I searched 8 crystals of space group Pm-3n for a lattice parameter a of 5.229 Å, allowing 0.010 Å. The calculations were made with PET-MAD-S 1.6 in UPET, one candidate after another. The mean atomic mass is already known for every candidate and is listed below:

```
candidate,mean atomic mass (u)
V3Ir,86.3
Mo,96.0
Nb3Ir,117.7
Nb3Au,118.9
Ta,180.9
Nb3Sn,99.4
Ti3Au,85.1
LaPd3Se4,96.8
```

To choose the next candidate, I relied on earlier results for crystals of space group Pm-3n: those with a higher mean atomic mass mostly show a larger lattice parameter a. The search began with Ta, which gave 5.280 Å. That is too high, so I took a crystal with a lower mean atomic mass next: Nb3Ir, with a mean atomic mass of 117.7 u. It gave 5.151 Å. That is too low, so I took a crystal with a higher mean atomic mass next: Nb3Au, with a mean atomic mass of 118.9 u. It gave 5.225 Å. This is the crystal I was looking for, so the search ends here.